For CuO (P4_2/mmc), we search for the biaxial strain in the (001) plane that brings the Fermi velocity to 3.04 ×10⁵ m/s, accepting any result within 0.01 ×10⁵ m/s. All runs use PBEsol in VASP 6.6.1. Runs are available at -2.4, -1.2, 0, +1.2 and +2.4 % and at no other settings.

Starting at −2.4 %, we get a result of 3.02 ×10⁵ m/s. With the starting setting at the edge of what is available and its result below the target, the search can only proceed in one direction. It moves to 0 %, where the calculation returns 3.06 ×10⁵ m/s. At −1.2 %, the available setting closest to the linear estimate of −1.2 % from the last two runs, the result is 3.04 ×10⁵ m/s. That meets the target: at −1.2 % the result is 3.04 ×10⁵ m/s, found after three runs.